This section determines the biaxial strain in the (001) plane at which Si2Ge2SnC (Imm2) attains a volume per atom of 19.16 Å³, within 0.05 Å³, using PBEsol calculations carried out in VASP 6.6.1. Calculations are available at -1.2, 0, +1.2 and +2.4 % and at no other settings.

At 0 %, the starting point, the result is 19.01 Å³. It is known that stretching a crystal usually gives it more volume. Given a value that is too low, the search turns to +1.2 %, where the result is 19.26 Å³. No available setting meets the target of 19.16 Å³ within the tolerance. It lies between the results for 0 % and +1.2 %, which are neighbours, and the nearer one is +1.2 %, giving 19.26 Å³. Joining the two results by a straight line gives about +0.7 %.